The minimum optical phonon frequency of PbTiO3 (P4mm) as a function of biaxial strain in the (001) plane, and where it meets the target

The question is at which biaxial strain in the (001) plane the minimum optical phonon frequency of PbTiO3 (P4mm) reaches 97.85 cm⁻¹, to within 1.00 cm⁻¹. We answer it by calculation with PBEsol in VASP 6.6.1. We should keep in mind that runs can only be made at the following settings: -2, -1, 0 and +1 %.

At 0 %, the starting point, the result is 89.30 cm⁻¹.

The value is below the target. With a single point the direction is not yet known, so a second run follows at +1 %. It gives 73.65 cm⁻¹.

The straight line through the two most recent results crosses the target close to -0.5 %. So we run at -1 %, the nearest setting, and get 97.74 cm⁻¹.

This is within the tolerance, and the search is complete after three runs.